We search for the biaxial strain in the (100) plane that brings the band gap of YB3O6 (Ibam) to 4.98 eV within 0.01 eV, using PBEsol in the unnamed plane-wave code. We can run calculations only at -2.4, -1.2, 0, +1.2 and +2.4 %.

The search begins at 0 %, which gives 5.02 eV.

That is too high, and one run does not show which way to go, so the second run uses +1.2 %. It gives 4.98 eV. This is close enough to 4.98 eV to meet the tolerance, so no further runs follow.